Using VASP with r2SCAN, we search for the strain along [100] under uniaxial stress giving Cu5PdSn2 (Pm) a volume per atom of 14.443 Å³, within 0.004 Å³. Only the settings -1, -0.5, 0, +0.5 and +1 % are available for runs.

The first run, at 0 %, gives 14.411 Å³. So far the result is too low. Given that stretching a crystal usually gives it more volume, +1 % is the natural next step, and it gives 14.454 Å³.

The results at 0 % and +1 % enclose the target, so +0.5 % comes next and yields 14.433 Å³. Among the available settings, none meets 14.443 Å³ within the tolerance. The two neighbours +0.5 % and +1 % enclose it, with +0.5 % closest at 14.433 Å³. Linear interpolation between their results gives about +0.74 %.